## Search over share of Si replaced by Ge for a wanted lattice parameter c of TiNbSi4 (Amm2)

At which share of Si replaced by Ge does the lattice parameter c of TiNbSi4 (Amm2) come to 13.64 Å, within 0.01 Å? Calculations with PET-OMAD-S, run in UPET, are used to settle this. The available settings are 0, 5, 12.5 and 25 %, and runs at any other setting are not possible.

Starting at 25 %, the workflow obtains 13.70 Å.

With the starting setting at the edge of what is available and its result above the target, the search can only proceed in one direction. It moves to 12.5 %, where the calculation returns 13.65 Å.

This result lies within the tolerance around the target of 13.64 Å, so the search stops here after two runs.